# A search over the biaxial strain in the (0001) plane for the density of Ba3SrNb2O9 (P-3m1)

At which biaxial strain in the (0001) plane does the density of Ba3SrNb2O9 (P-3m1) come to 5.609 g/cm³, within 0.010 g/cm³? This is determined here with PBE calculations carried out in VASP 6.6.1. It should be kept in mind that the runs are restricted to the settings -1.5, 0, +1.5 and +3 %.

The search begins at 0 %, where the result is 5.683 g/cm³. Stretching a crystal usually lowers its density, as is known from physics. With the current value too high, this fixes the side on which the next setting lies, and +3 % was therefore run. Its result was 5.543 g/cm³. A straight line through the last two results reaches the target at about +1.6 %. The nearest available setting is +1.5 %, which gives 5.612 g/cm³. The value now agrees with the target of 5.609 g/cm³ within the tolerance, and the search is complete after three runs.